We have 8 crystals of space group R-3m and want the one whose density is 3.00 g/cm³, give or take 0.20 g/cm³. Using r2SCAN in the unnamed plane-wave code, we compute the density candidate by candidate.

Each candidate's mean atomic mass is known in advance, and the table lists it.

| candidate | mean atomic mass (u) |
|---|---|
| GaAlAs2 | 61.64 |
| Sr2SeO | 67.55 |
| Ca2SeO | 43.78 |
| K | 39.10 |
| MgCdSe2 | 73.66 |
| Au | 196.97 |
| Ba2SeO | 92.41 |
| TlBiSe2 | 142.83 |

Earlier results for crystals of space group R-3m show that those with a higher mean atomic mass mostly have a higher density. We use this to guide the choice.

Starting with Au, we get 18.49 g/cm³. That is too high, so next we take a crystal with a lower mean atomic mass: K, whose mean atomic mass is 39.10 u. It gives 0.81 g/cm³. The last two results, joined by a straight line, suggest a mean atomic mass of about 58.66 u. Nearest among the rest is GaAlAs2 with 61.64 u, and it comes out at 5.49 g/cm³. A linear estimate from the last two results points to a mean atomic mass of roughly 49.65 u. The closest remaining candidate is Ca2SeO, at 43.78 u, which gives 3.76 g/cm³. Let's close this search. Our rule and the runs so far tell us the right crystal should sit between 39.10 u and 43.78 u in mean atomic mass. There is no remaining candidate in that interval. Of everything we computed, Ca2SeO came closest, with 3.76 g/cm³.